The question is which of 12 crystals that contain gallium reaches a bulk modulus of 94 GPa, to within 8 GPa. Each candidate is calculated separately with r2SCAN, using the unnamed code.

From earlier calculations, the formation energy of every candidate is already known:

```
candidate,structure,formation energy (eV/atom)
MgScGaSnN4,Pm,-0.8193
AlGaInAs3,Cm,-0.4844
Lu6AlGaO12,R-3,-3.5680
GaAlN2,P4/mmm,-0.7846
AlGaInSb3,Cm,-0.2412
ScGaO3,R3c,-2.9232
HfZn3AlGa2,C2/m,-0.1840
ScAl2GaN4,P4/mmm,-1.2072
CaMgGaAgSe4,I-4,-1.1234
TaGaCd2Bi4,Pmm2,0.3588
GaIn2P3,P3m1,-0.3904
Ga2S3,R-3c,-0.6555
```

Among crystals that contain gallium, a higher formation energy mostly goes with a lower bulk modulus, as earlier results show. We use this to choose among the candidates.

We start with Lu6AlGaO12, which gives 176 GPa. This is too high, so the next candidate should have a higher formation energy. We take ScGaO3, whose formation energy is -2.9232 eV/atom. It gives 194 GPa. Here the rule of thumb fails. The result for ScGaO3 moved away from the target, so the formation energy is not the whole story. We keep searching. To lower the result, we choose a higher formation energy. The candidate ScAl2GaN4 (-1.2072 eV/atom) gives 241 GPa. ScAl2GaN4 gives a result further from the target, although the rule of thumb suggested otherwise. Other factors besides the formation energy play a role. The search continues. To lower the result, we choose a higher formation energy. The candidate TaGaCd2Bi4 (0.3588 eV/atom) gives 40 GPa. Linear estimate: a formation energy of about -0.0619 eV/atom. Nearest candidate left: HfZn3AlGa2, with -0.1840 eV/atom. Result: 88 GPa. No further crystals need to be checked, because this result is within the tolerance. This crystal is the one that was looked for.